Aim: to find the isotropic strain at which the volume per atom of Ti (hcp) reaches 18.96 Å³, within 0.08 Å³. Method: r2SCAN calculations in the unnamed code. Only the settings 0, +0.5, +1, +1.5, +2, +2.5 and +3 % are available for the calculations.

Run 1, at 0 %, gives 17.32 Å³. The current result is too low. It is known that a stretched lattice has more volume per atom, so the search moves to +0.5 %, where the value is 17.59 Å³.

Drawing a straight line through the two latest results puts the target near +3.04 %, so the next run is at +3 %. It gives 18.93 Å³. The result agrees with the target of 18.96 Å³ to within the tolerance, so the search is complete after three runs.